# Finding a match in mean nearest-neighbour distance among crystals of four elements

I wanted one of 10 crystals of four elements with a mean nearest-neighbour distance of 2.1410 Å, within 0.0200 Å. The candidates were calculated one by one with PBEsol in SIESTA 5.4.2. For each candidate, the mean atomic mass is already available:

<table>
<tr><th>candidate</th><th>structure</th><th>mean atomic mass (u)</th></tr>
<tr><td>HfTiCo2Si2</td><td>P2_1/m</td><td>66.7</td></tr>
<tr><td>PdPtSiGe</td><td>Pm</td><td>100.6</td></tr>
<tr><td>Na2GaBC2</td><td>P-6m2</td><td>25.1</td></tr>
<tr><td>InCuSO</td><td>R3m</td><td>56.6</td></tr>
<tr><td>Na3SbAs2Br2</td><td>Fmm2</td><td>62.5</td></tr>
<tr><td>TaNbNiMo3</td><td>Cmm2</td><td>103.4</td></tr>
<tr><td>TiMoPb2O6</td><td>Fm-3m</td><td>65.4</td></tr>
<tr><td>MgZn3Cd2O6</td><td>P1</td><td>45.1</td></tr>
<tr><td>KSc3VP4</td><td>P-43m</td><td>38.8</td></tr>
<tr><td>AlGaHgTe4</td><td>I-4</td><td>115.4</td></tr>
</table>

Looking at earlier results for crystals of four elements, those with a higher mean atomic mass tend to have a larger mean nearest-neighbour distance. I used that to pick candidates.

The first candidate is AlGaHgTe4, and its mean nearest-neighbour distance comes out at 2.6654 Å. That's too high, so next is a crystal with a lower mean atomic mass: InCuSO, at 56.6 u. It gives 2.2844 Å. A straight-line fit to the last two points suggests a mean atomic mass of about 34.5 u. That makes KSc3VP4 (38.8 u) the best remaining pick, and it comes out at 2.4860 Å. KSc3VP4 went in the opposite direction to what the mean atomic mass suggested, so the mean atomic mass is only a rough guide. Since the result is above the target, I picked a crystal with a lower mean atomic mass, Na2GaBC2 with 25.1 u, and got 2.1344 Å. This one meets the target of 2.1410 Å, so the search ends here after four runs.